We look for the share of Mo replaced by Ti that gives Mo (bcc) a density of 8.751 g/cm³, within 0.300 g/cm³, using r2SCAN calculations in VASP. The available runs cover 0, 25, 50 and 100 % and nothing in between.

The first run, at 50 %, gives 7.595 g/cm³. That is too low, and a single run does not show which way to go, so a second run follows at 100 %. It gives 4.616 g/cm³. Treating the change between the last two runs as linear, we expect the target near 31 %. The run at 25 %, the nearest available, gives 8.931 g/cm³. With the target reached within the tolerance, no further runs are needed. In total the search took three runs.

The table below lists every run described above, in the order in which it was made.

| share replaced (%) | density (g/cm³) |
|---|---|
| 50 | 7.595 |
| 100 | 4.616 |
| 25 | 8.931 |